**Dependence of the mean nearest-neighbour distance of Ba2TaBiO6 (P4/mmm) on pressure**

Using PBE in VASP, we search for the pressure at which Ba2TaBiO6 (P4/mmm) has a mean nearest-neighbour distance of 2.2526 Å, to within 0.0030 Å. Calculations are available only at 0, 4, 8 and 16 GPa.

The first run, at 0 GPa, gives 2.2712 Å. It is known that pressure usually brings the atoms closer together. As the result was too high, the search moved to 8 GPa and obtained 2.2347 Å. A straight line through the last two runs reaches the target at about 4.1 GPa. The nearest available setting, 4 GPa, gives 2.2511 Å. The result meets the target of 2.2526 Å within the tolerance, ending the search after three runs.

The runs described above are listed below in the order in which they were made.

```
pressure (GPa)	mean nearest-neighbour distance (Å)
0	2.2712
8	2.2347
4	2.2511
```